At which pressure does the lattice parameter c of Ge2TeSe (R-3m) reach 20.1821 Å, within 0.0090 Å? This is answered here by calculations with PBE in VASP. Calculations are available only at the following settings: 0, 0.5, 1 and 1.5 GPa.

The first run, at 1 GPa, gives 20.0568 Å. Because pressure usually shortens the lattice parameters, a result that is too low tells us which side to search on. The next run uses 0.5 GPa and gives 20.1185 Å. From the last two runs, a linear estimate places the target at roughly -0.02 GPa. The next run is at 0 GPa, the closest available setting, and yields 20.1829 Å. That result is close enough to the target of 20.1821 Å, and no further runs are needed.

All runs discussed so far are collected in the following table, in the order they were made.

| pressure (GPa) | c (Å) |
|---|---|
| 1 | 20.0568 |
| 0.5 | 20.1185 |
| 0 | 20.1829 |